The question is which of 9 crystals of three elements reaches a maximum zone-centre phonon frequency without LO shift of 375 cm⁻¹, with a tolerance of 20 cm⁻¹. Candidates are calculated individually with PBEsol in VASP 6.6.1.

For each candidate, the volume per atom from earlier calculations is given below.

| candidate | volume per atom (Å³) |
|---|---|
| ScAlP2 (P-4m2) | 22.906 |
| LaBO3 (Pnma) | 12.104 |
| Ga5SbP4 (I-4m2) | 21.595 |
| NaAsF6 (Fm-3m) | 16.548 |
| ZrTiO4 (I4_1md) | 11.529 |
| Na5Br2Cl3 (C2/m) | 23.510 |
| GaSbP2 (P-4m2) | 24.216 |
| LiCo2Sn (Heusler) | 12.533 |
| Si5GeC6 (P3m1) | 10.601 |

The candidates are crystals of three elements. For such crystals of three elements, earlier results link a larger volume per atom with a lower maximum zone-centre phonon frequency without LO shift in most cases. The choice relies on this link.

1. The first candidate is Na5Br2Cl3, with a maximum zone-centre phonon frequency without LO shift of 188 cm⁻¹.
2. The result is too low, so the next candidate has a smaller volume per atom: Ga5SbP4, at 21.595 Å³. It gives 366 cm⁻¹.

This crystal is the one that was looked for, and the search ends here.